The aim here is to find the biaxial strain in the (0001) plane at which the density of Sc2Ge2Te5 (P-3m1) reaches 5.912 g/cm³, within 0.010 g/cm³. The calculations use LDA in CP2K 2026.2. Calculations were possible only at -0.75, 0, +0.75 and +1.5 %.

At 0 %, the first calculation gives 5.938 g/cm³. The value so far is too high. Since stretching a crystal usually lowers its density, the next setting should lie on the side that corrects this, so we try +1.5 %, which gives 5.826 g/cm³. Since the results at 0 % and +1.5 % bracket the target, the next run is at +0.75 %, in between. The result is 5.880 g/cm³. Between the neighbouring settings 0 % and +0.75 %, the result passes from one side of 5.912 g/cm³ to the other, yet neither value is within the tolerance. We therefore keep 0 %, which gives 5.938 g/cm³. A straight line through the two results suggests that the target would be met at about +0.34 %.